Which of 15 crystals that contain tungsten has a maximum zone-centre phonon frequency without LO shift of 169.4 cm⁻¹, within 20.0 cm⁻¹? We calculate the maximum zone-centre phonon frequency without LO shift one candidate at a time with PET-MAD-S 1.6 in UPET. The table below lists the volume per atom for each candidate, taken from earlier calculations.

```
candidate  structure  volume per atom (Å³)
TiWC2           Pmm2                  10.5
TaWMo2N4        P3m1                  12.2
W2MoN3         P-62c                  10.1
WMo2S9         P-3m1                  25.4
W4CS           I-4m2                  13.9
CaWS4         I4_1/a                  24.1
WMoP3N            Cm                  13.5
W3MoSe12      P4/mmm                  29.3
Li2WPbO6        P4/m                  12.0
Ta2NbW2C5       R-3m                  10.8
IrWO4           Cmmm                  11.0
W4BO           I-4m2                  12.5
Cs2TiWI6       P-3m1                  37.2
Nb3Al2W3        Pmm2                  16.3
Hf2W            Cmmm                  19.7
```

For crystals that contain tungsten, earlier calculations suggest that the volume per atom and the maximum zone-centre phonon frequency without LO shift tend to move in opposite directions: a larger volume per atom mostly means a lower maximum zone-centre phonon frequency without LO shift. That guides which candidate to try.

1. We start with W3MoSe12, which gives a maximum zone-centre phonon frequency without LO shift of 286.3 cm⁻¹.
2. The result is too high, so the next volume per atom should be larger. Cs2TiWI6 has 37.2 Å³. It gives 187.5 cm⁻¹.

That matches the target of 169.4 cm⁻¹, and the search ends after two runs.